Screening crystals of four elements for a chosen Young's modulus

The task: among 10 crystals of four elements, find one with a Young's modulus of 40.5 GPa, give or take 10.0 GPa. Each candidate is calculated separately with r2SCAN, using the unnamed code.

The table below lists the formation energy of each candidate, known from earlier calculations.

```
candidate            formation energy (eV/atom)
ZrHfSiGe (P4/mmm)                        −0.724
Sn3PbSe2S2 (P4/mmm)                      −0.449
SiGeSn2O8 (P2/m)                         −2.008
Ag2HgSiTe4 (I-42m)                       −0.136
AlGa2In3P6 (P31m)                        −0.443
MgSc2HfO6 (R3)                           −3.622
Zn2SiSnO6 (R3)                           −2.010
Al5Ga3Sb4As4 (Cm)                        −0.198
AlGa2In3As6 (P31m)                       −0.413
Zr2NbCN2 (P3m1)                          −1.485
```

This trend holds for crystals of four elements in earlier results: a higher formation energy mostly comes with a lower Young's modulus. It helps us decide which candidate to try.

Starting with MgSc2HfO6, we get 220.1 GPa. Too high a result points to a higher formation energy, and SiGeSn2O8, at −2.008 eV/atom, is calculated next, yielding 325.9 GPa. Contrary to what we expected, SiGeSn2O8 is further from the target. Clearly, more than the formation energy matters. Since the result exceeds the target, the next candidate has a higher formation energy. This is Ag2HgSiTe4 (−0.136 eV/atom), which gives 39.0 GPa. The result is close enough, so the search can stop here with this crystal.